Suppose we need HfTi3Si8 (C222) with a density of 5.25 g/cm³, within 0.02 g/cm³. Which biaxial strain in the (001) plane achieves this? Calculations with PBE in VASP will tell. Calculations are available only at the following settings: -3.6, -2.4, -1.2 and 0 %.

A first calculation at 0 % returns 5.14 g/cm³.

Recall that stretching a crystal usually lowers its density. The value so far being too low, the next run takes -1.2 %, and the result is 5.25 g/cm³.

With this result inside the tolerance, the search ends after two runs.